# Which of the copper-doped crystals has the substitution energy we want

Among 16 copper-doped crystals, I searched for one with a substitution energy of 12.32 eV, within 0.40 eV. The calculations used PBEsol in the unnamed plane-wave code, one candidate per run. From earlier calculations we have the distance to the site's neighbours for each candidate:

| candidate | crystal structure | defect | mean distance to neighbours (Å) |
|---|---|---|---|
| Al3Ni2 | P-3m1 | Cu-doped, cell of 45 atoms | 2.56 |
| Mg3ZnO4 | Pm-3m | Cu-doped, cell of 32 atoms | 2.13 |
| MgMoO4 | C2/m | Cu-doped, cell of 24 atoms | 2.08 |
| Zn2CdHgS4 | P3m1 | Cu-doped, cell of 32 atoms | 2.30 |
| In2Ag | I4/mcm | Cu-doped, cell of 24 atoms | 2.83 |
| ZrNi2Si2 | I4/mmm | Cu-doped, cell of 25 atoms | 2.29 |
| PbTiO3 | P4mm | Cu-doped, cell of 40 atoms | 1.95 |
| Ni4Pt4Si5Ge3 | Pm | Cu-doped, cell of 32 atoms | 2.59 |
| In2CoAu2 | P3m1 | Cu-doped, cell of 30 atoms | 2.78 |
| MgTa2O6 | P4_2/mnm | Cu-doped, cell of 36 atoms | 2.10 |
| RuSi | CsCl type | Cu-doped, cell of 32 atoms | 2.51 |
| Ta2O5 | C2/c | Cu-doped, cell of 42 atoms | 1.93 |
| LiHg3 | P6_3/mmc | Cu-doped, +1.2% biaxial strain in the (0001) plane, cell of 24 atoms | 3.03 |
| MgCdSiSnO6 | R3 | Cu-doped, cell of 40 atoms | 2.16 |
| Ag3Pt | Cu3Au type | Cu-doped, cell of 32 atoms | 2.81 |
| Fe2B | I4/mcm | Cu-doped, cell of 24 atoms | 2.47 |

Earlier results for copper-doped crystals show that those with a larger distance to the site's neighbours mostly have a lower substitution energy. I used that to choose among the candidates.

The search began with Cu-doped Mg3ZnO4. That gives 5.11 eV. Too low, so I picked Cu-doped PbTiO3, whose distance to the site's neighbours is smaller at 1.95 Å. Its result is 9.80 eV. This falls short. Cu-doped Ta2O5 has a smaller distance to the site's neighbours, 1.93 Å, so I tried it next. It gives 12.37 eV. That settles it, after three runs in total.